Goal: the biaxial strain in the (001) plane at which the minimum direct gap of GaN (zinc blende) reaches 1.513 eV, within 0.020 eV. Calculations use PBE+D3(BJ)-ATM in the unnamed code. Calculations can be done for -2.4, -1.2, 0, +1.2 and +2.4 % and for no other settings.

The search starts at 0 %, which gives 1.653 eV. Above target. With one point the trend is unknown, so -1.2 % is tried next. Result: 1.685 eV. The last step went the wrong way. The next run is at +1.2 %, on the other side. It gives 1.510 eV. This lies within the tolerance. The search ends.